Here we have 14 crystals that contain tin. We want one whose minimum direct gap is 0.403 eV, give or take 0.100 eV. The runs use SCAN in VASP 6.6.1, one candidate at a time. Before these calculations, all structures had been relaxed with r2SCAN.

We start from the mean atomic mass, which is known for all candidates:

```
candidate              mean atomic mass (u)
SnSiO4 (Ima2)                          35.1
Si2GeSnO8 (Pmmm)                       31.3
Sn4TeSe2S5 (Cm)                        76.7
K2SnBr6 (Fm-3m)                        75.1
Si3Sn (C2/m)                           50.7
ZrSnPb2O6 (R3m)                        72.0
Si4GeSn (P3m1)                         50.6
Sn3N4 (P6_3/m)                         58.9
ScAuSn (half-Heusler)                 120.2
Si3Sn (Fmm2)                           50.7
SnSiO4 (Pnc2)                          35.1
SiGeSnO6 (Cc)                          35.0
ZnSnO2 (I4_1/amd)                      54.0
ZnSi2SnO6 (C2/c)                       33.6
```

Earlier results hold a useful hint for crystals that contain tin. Those with a higher mean atomic mass tend to have a smaller minimum direct gap. So the mean atomic mass guides the search.

1. Our first choice is SnSiO4 (Ima2). The calculated minimum direct gap is 3.065 eV.
2. The value is above the target. Next comes Sn4TeSe2S5, whose mean atomic mass is higher at 76.7 u. The result is 0.320 eV.

The result is close enough to 0.403 eV, and the search stops here.